Candidates for a target density of states near the Fermi level among crystals of four elements

Target: a density of states near the Fermi level of 0.18 states/eV per atom, within 0.02 states/eV per atom, among 11 crystals of four elements. Each candidate is calculated separately with vdW-DF-cx in SIESTA. Structures: relaxed with rev-vdW-DF2 prior to the calculations reported here. For all candidates the mean atomic mass is available in advance, as listed below.

```
candidate	mean atomic mass (u)
VWTe3Se (P3m1)	116
TaMoTe2Se2 (P-6m2)	115
VMoTe2Se2 (P3m1)	93
GaB3Sb2N2 (Pmm2)	47
Au2Rh2CS (P4mm)	107
NbMoTe2Se2 (P3m1)	100
Si4Ge2PbC3 (P3m1)	50
TiMoTe3Se (P3m1)	101
CoPtTeS (R3m)	103
Si4Ge2SnC3 (P3m1)	41
CrPtTeS (R3m)	102
```

For crystals of four elements, earlier results indicate that the density of states near the Fermi level is mostly higher when the mean atomic mass is higher. This is used to select candidates. The search begins with TaMoTe2Se2, for which the calculated density of states near the Fermi level is 0.77 states/eV per atom. The result is too high. GaB3Sb2N2, with a lower mean atomic mass of 47 u, follows and gives 0.17 states/eV per atom. With a deviation from 0.18 states/eV per atom inside the tolerance, this crystal is the one sought.